**Which strain along [010] under uniaxial stress gives the target transverse strain in TaNb2Al7Ni2 (Cm)**

Which strain along [010] under uniaxial stress gives TaNb2Al7Ni2 (Cm) a transverse strain of 0.6 %, within 0.1 %? This is found by calculation, with PET-OMat-S in UPET 0.3.1. Runs are possible only at -3, -1.5, +1.5 and +3 %.

At −1.5 %, the first calculation gives 0.3 %. The value so far is too low. Since a crystal that is stretched in one direction usually shrinks across it, the next setting is −3 %, on the side this points to. It gives 0.6 %. That meets the target: at −3 % the value is 0.6 %, against 0.6 %, after two runs.